Picking one of the crystals of space group Imma that contain oxygen by its minimum direct gap

We look for a minimum direct gap of 1.61 eV, within 0.20 eV, among 9 crystals of space group Imma that contain oxygen. Each candidate is calculated in turn with LDA in VASP.

The table below collects the mean nearest-neighbour distance for every candidate, as found in earlier calculations.

| candidate | mean nearest-neighbour distance (Å) |
|---|---|
| NaAlH2CO5 | 1.3351 |
| BaPbO3 | 2.2584 |
| MgSn2O4 | 2.0840 |
| AlAgH2CO5 | 1.3378 |
| MgGe2O4 | 1.9153 |
| LiAlH2CO5 | 1.3129 |
| RbVCrO6 | 1.9281 |
| Mg2PtO4 | 1.9813 |
| MgSi2O4 | 1.7776 |

For crystals of space group Imma that contain oxygen, earlier results suggest that mean nearest-neighbour distance and minimum direct gap move in opposite directions: a larger mean nearest-neighbour distance usually means a smaller minimum direct gap. This is how the candidates are chosen. First calculated: NaAlH2CO5, giving 5.15 eV. The result is too high. We move to a crystal with a larger mean nearest-neighbour distance, MgSn2O4 (2.0840 Å), which gives 1.50 eV. After two runs, MgSn2O4 meets the target of 1.61 eV with 1.50 eV.